**Matching a target band gap within crystals that contain fluorine**

I search 13 crystals that contain fluorine for a band gap of 4.284 eV ± 0.200 eV, calculating one candidate after another with PBE in Quantum ESPRESSO 7.5.

The table below lists the formation energy of every candidate, taken from earlier calculations.

```
candidate,formation energy (eV/atom)
KAgF3 (I4/mcm),-1.854
CsMnF3 (cubic perovskite),-2.549
Cs6TeSF2 (Fm-3m),-1.629
AgHF2 (R-3m),-1.305
Tl3RuF6 (Fm-3m),-1.733
Rb2BaZnF6 (P4/mmm),-2.835
Ba2LiAgF6 (Fm-3m),-2.945
CuSbF4 (R-3m),-1.659
CsTlClF2 (Imm2),-1.946
Na3TiF8 (Cmcm),-2.818
RbKZn2F6 (Fm-3m),-2.532
Ba3SrI4F4 (I4mm),-2.937
Cd3BrCl3F2 (Fmm2),-1.358
```

I rely on a trend from earlier results for crystals that contain fluorine: those whose formation energy is higher mostly have a band gap that is smaller.

1. Starting with Rb2BaZnF6, I obtain 4.073 eV.
2. The result is below the target. Next is Ba3SrI4F4, whose formation energy is lower at -2.937 eV/atom. It gives 4.194 eV.

This crystal fits the requirement. Search complete.